Using UPET 0.3.1 with PET-MAD-S 1.6, we change the biaxial strain in the (110) plane for Ti2C (Fd-3m) until its density lies within 0.010 g/cm³ of 4.444 g/cm³. Only -1.6, -0.8, 0, +0.8 and +1.6 % are available as settings for the runs.

We start at 0 % and obtain 4.489 g/cm³. The current result is too high. Because stretching a crystal usually lowers its density, the step goes to +1.6 %. It gives 4.390 g/cm³. From a straight line through the last two points, the target lies at about +0.73 %. At +0.8 %, the nearest available setting, the run gives 4.439 g/cm³. That meets the target 4.444 g/cm³ within the tolerance. Search complete after three runs.